A search was made for the share of Cl replaced by Br at which the density of K2WCl6 (Fm-3m) equals 3.36 g/cm³ to within 0.05 g/cm³, using r2SCAN as implemented in VASP. Calculations are available only at 0, 16.7, 50, 83.3 and 100 %, so the search is confined to these settings.

The first calculation, at 100 %, gives 4.41 g/cm³.

With the first run placed at one end of the range of settings and its result too high, the remaining candidates all lay on one side, and the following run, at 50 %, gave 3.91 g/cm³.

Continuing in the same direction, the calculation at 16.7 % gives 3.56 g/cm³.

Since the change was in the right direction but too small, a run at 0 % follows, which gives 3.38 g/cm³.

This lies within the tolerance, and the search ended there.

The following table gathers all of the runs described above, arranged in the order in which they were made.

| share replaced (%) | density (g/cm³) |
|---|---|
| 100 | 4.41 |
| 50 | 3.91 |
| 16.7 | 3.56 |
| 0 | 3.38 |